## Finding the thickness of a film with (11-20) faces at which NbN (NiAs type) reaches a chosen density of states near the Fermi level

Calculations with PBE in SIESTA are used to find out which thickness of a film with (11-20) faces brings the density of states near the Fermi level of NbN (NiAs type) to 0.402 states/eV per atom, to within 0.020 states/eV per atom. Before these calculations, the crystal structures were relaxed with PBEsol, which is another method. Calculations can only be carried out at the following settings: 4.4, 5.9, 7.4 and 8.9 Å.

Starting at 5.9 Å, the calculated value is 0.709 states/eV per atom. This is too high, and one run alone does not show which way to go, so a second run is made at 4.4 Å. It gives 0.767 states/eV per atom.

The result is further from the target than before. The next run is therefore at 8.9 Å, on the other side, and gives 0.411 states/eV per atom. The result is within the tolerance, so the search is complete after three runs.